Target: a film height of 4.231 Å ± 0.008 Å for HfBiCl (single layer). Setting varied: biaxial strain in its plane. Method: PBE, run in CP2K. The accessible settings are limited to 0, +1, +2 and +3 %.

At +2 % the first run gives 4.166 Å. The result falls short of the target. A second run, at +3 %, shows the direction and gives 4.125 Å. The last two runs give a linear estimate of about +0.4 %. At 0 %, the nearest available setting, the result is 4.245 Å. With the target between the results at 0 % and +2 %, the next setting is +1 %, giving 4.206 Å. The search ends without a match. Between 0 % and +1 % the result passes through 4.231 Å, but neither run falls within the tolerance. 0 % comes closest with 4.245 Å, and a straight line between the two results suggests about +0.4 %.

The table lists every run, in order of execution.

\begin{tabular}{lr}
\hline
strain (\%) & height (Å) \\
\hline
2 & 4.166 \\
3 & 4.125 \\
0 & 4.245 \\
1 & 4.206 \\
\hline
\end{tabular}